# Screening crystals of space group P3m1 for a chosen degree of spin polarisation near the Fermi level

Our goal is to find, among 9 crystals of space group P3m1, a crystal with a degree of spin polarisation near the Fermi level of 25 %, to within 3 %. The degree of spin polarisation near the Fermi level is calculated with r2SCAN in the unnamed plane-wave code, one candidate at a time. The table below gives the mean atomic mass of each candidate, which we know in advance.

```
candidate  mean atomic mass (u)
Ni2CuIr3                  126.3
VSi3C4                     22.9
TiCrSiC3                   27.3
Ti3V3C4                    34.4
MgVN2                      25.8
MgCd2CoO4                  46.5
MgCd2NiO4                  46.5
Zr2TiMoN4                  47.8
CoRu                       80.0
```

To choose the next candidate, we lean on earlier results for crystals of space group P3m1, which show that those with a higher mean atomic mass mostly have a lower degree of spin polarisation near the Fermi level.

First up is Ni2CuIr3, with a degree of spin polarisation near the Fermi level of 10 %.

This is below the target. The next crystal is CoRu, whose mean atomic mass of 80.0 u is lower. It gives 12 %.

With the value below the target, Zr2TiMoN4 is tried next for its lower mean atomic mass of 47.8 u. The result is 7 %.

That went the wrong way: Zr2TiMoN4 took us away from the target. The mean atomic mass is only a rough guide. As the result falls short of the target, Ti3V3C4, with a lower mean atomic mass of 34.4 u, is calculated next and gives 25 %.

That matches the target of 25 %, and we can stop after four runs.